Which pressure gives MoSi2 (I4/mmm) a basal-plane thermal expansion coefficient at 300 K of 7.3 ×10⁻⁶/K? We accept results within 0.1 ×10⁻⁶/K. The calculations use UPET 0.3.1 with PET-OMAD-S. Only a fixed set of settings can be used. These are 0, 5, 10 and 15 GPa.

At 10 GPa, the first run gives 6.0 ×10⁻⁶/K. The result is too low, and one run cannot tell us which way to move. At 15 GPa we get 5.4 ×10⁻⁶/K. A linear estimate puts the target at about -0.8 GPa. We choose the nearest setting, 0 GPa. The run gives 7.3 ×10⁻⁶/K. It is within the tolerance. So three runs were enough to reach the target.